At which thickness of a film with (11-20) faces does the electron affinity of CdTe (wurtzite) reach 3.390 eV, within 0.030 eV? We answer this with PBE+D3(BJ) calculations in Quantum ESPRESSO. Relaxation of the structures was done earlier with PBE, not with the method used here. The available settings are 4.7, 7, 9.3 and 11.6 Å. No other settings can be run.

The search begins at 9.3 Å, which gives 3.853 eV. This is too high. One run does not show which way to go, so a second run is made at 7 Å. It gives 3.725 eV. The last step went the right way but not far enough. The next run is at 4.7 Å. It gives 3.371 eV. This lies within the tolerance. The search stops here, after three runs.